This section describes a search among 12 crystals of three elements for one whose formation energy equals -2.3243 eV/atom, within 0.0900 eV/atom. Each candidate is calculated individually with PBEsol in VASP 6.6.1. Each candidate is listed below together with its mean atomic mass, which is already known.

<table>
<tr><th>candidate</th><th>mean atomic mass (u)</th></tr>
<tr><td>Mg6CdO7 (I4/mmm)</td><td>26.4</td></tr>
<tr><td>MgGeSb2 (Pna2_1)</td><td>85.1</td></tr>
<tr><td>NbMnSi (P-62m)</td><td>58.6</td></tr>
<tr><td>CdPbTe2 (P3m1)</td><td>143.7</td></tr>
<tr><td>Zr3Nb2N5 (R-3m)</td><td>53.0</td></tr>
<tr><td>Al4AsP3 (Pm-3m)</td><td>34.5</td></tr>
<tr><td>Na5Cd2As3 (I4/mmm)</td><td>56.5</td></tr>
<tr><td>GaInSe3 (C2/m)</td><td>84.3</td></tr>
<tr><td>Li6Br3N (P-3m1)</td><td>29.5</td></tr>
<tr><td>ScNbGa4 (F222)</td><td>69.5</td></tr>
<tr><td>Hf5GaSn3 (P6_3/mcm)</td><td>146.5</td></tr>
<tr><td>In8AsN7 (Fmm2)</td><td>68.2</td></tr>
</table>

Previous calculations on crystals of three elements show a tendency for the formation energy to be higher when the mean atomic mass is higher. This tendency informs the choice of the next candidate. Na5Cd2As3 is taken as the first candidate. The calculated formation energy is -0.3141 eV/atom. As the result is too high, a candidate with a lower mean atomic mass is taken next. For Mg6CdO7 (26.4 u), the calculation gives -2.5137 eV/atom. A straight line through the last two results places the target at a mean atomic mass of about 29.0 u. Of the remaining candidates, Li6Br3N comes closest, at 29.5 u, and gives -1.1790 eV/atom. No candidate remains to be evaluated within the expected interval. The results obtained and the selection rule place the mean atomic mass of the wanted crystal between 26.4 u and 29.5 u, and no untried candidate lies there. The nearest value found was -2.5137 eV/atom, for Mg6CdO7.